The task is to find the share of Se replaced by S at which the mean nearest-neighbour distance of ZnCd3Se4 (Pmm2) reaches 2.48 Å, within 0.01 Å. This is determined by calculations with PBE in the unnamed plane-wave code. Calculations are available only at the following settings: 0, 25, 50, 75 and 100 %.

A first calculation at 0 % yields 2.58 Å. Starting from an end setting gave a result that is too high. The search therefore proceeds in the one direction left open, to 25 %, where the result is 2.53 Å. A linear estimate from the last two points puts the target near 50 %. The run at 50 %, the closest available setting, gives 2.51 Å.

Direction correct, step insufficient. The next run at 100 % gives 2.46 Å. A straight line through the last two runs reaches the target at about 80 %. The nearest available setting is 75 %, which gives 2.48 Å. The result is within the tolerance, so no further runs are needed. Total: five runs.